At which biaxial strain in the (0001) plane does the Fermi velocity of AuPt (WC type) reach 7.347 ×10⁵ m/s, within 0.050 ×10⁵ m/s? We answer this with PBE calculations in FLEUR. All structures had first been relaxed with a separate method, PBEsol. Keep in mind that runs can be done at 0, +0.75, +1.5 and +2.25 % and nowhere in between.

At +2.25 %, the first result is 6.376 ×10⁵ m/s.

The first result, taken at an end of the range, was too low. That leaves settings on one side only, so we go on with +1.5 %, which yields 6.702 ×10⁵ m/s.

A linear estimate from the last two runs points to about +0.02 %, so we run at 0 %, the closest setting, and get 7.370 ×10⁵ m/s.

That is close enough to the target of 7.347 ×10⁵ m/s, and we are done after three runs.